At which biaxial strain in the (111) plane does the density of CuPd (CsCl type) reach 11.088 g/cm³, within 0.010 g/cm³? Calculations with PET-OMAD-S in UPET 0.3.1 can answer this. Runs were possible at a fixed set of settings only. These were -1.5, -1, -0.5 and 0 %.

The first run is at 0 %. It gives 10.867 g/cm³. The search tries -0.5 % next and gets 10.941 g/cm³. The reason for this choice is simple. The value was too low, and stretching a crystal usually lowers its density.

Draw a straight line through the last two points. It reaches the target near -1.49 %. At -1.5 %, the nearest option, the result is 11.084 g/cm³. The value is within the tolerance. No further runs are needed.

The following table gathers the runs described above, in the order they were done.

```
strain (%)	density (g/cm³)
0	10.867
-0.5	10.941
-1.5	11.084
```